This section looks for the strain along [0001] under uniaxial stress that brings the volume per atom of GaIn3N4 (P3m1) to 14.96 Å³ within 0.01 Å³. Each run is a PBE calculation in VASP. You can pick from -1.6, -0.8, 0, +0.8 and +1.6 %, and no other settings are possible for the runs.

The first setting is 0 %, which gives 15.02 Å³.

It helps to remember that stretching a crystal usually gives it more volume. Our value is too high, so −0.8 % is the next setting on the right side, and it gives 14.96 Å³.

This is within the tolerance of the target, so the search stops here.